**A hunt through crystals of space group P3m1 that contain nitrogen for a target minimum direct gap**

Out of 8 crystals of space group P3m1 that contain nitrogen, which one comes to a minimum direct gap of 0.359 eV, within 0.070 eV? We check the candidates one after another with PBE+D3(BJ) in CP2K. For the geometry, an earlier relaxation with PBEsol was used. Here is the known mean atomic mass for each candidate:

```
candidate   mean atomic mass (u)
Al3Ga2InN6                 34.94
AlBN2                      16.45
Ga2InN3                    49.38
AlGaInN3                   42.26
GaInN2                     53.14
AlGa2N3                    34.74
Ga3InN4                    47.50
AlGaIn2N4                  47.80
```

Earlier results for crystals of space group P3m1 that contain nitrogen offer a useful guide: those with a higher mean atomic mass mostly have a smaller minimum direct gap.

Our first calculation, for Ga3InN4, gives 0.739 eV. That is too high, so the next pick has a higher mean atomic mass: Ga2InN3, at 49.38 u. It gives 0.540 eV. The result is above the target, so we turn to a crystal with a higher mean atomic mass, namely GaInN2 (53.14 u), which gives 0.353 eV. That settles it: this crystal is the one we were after.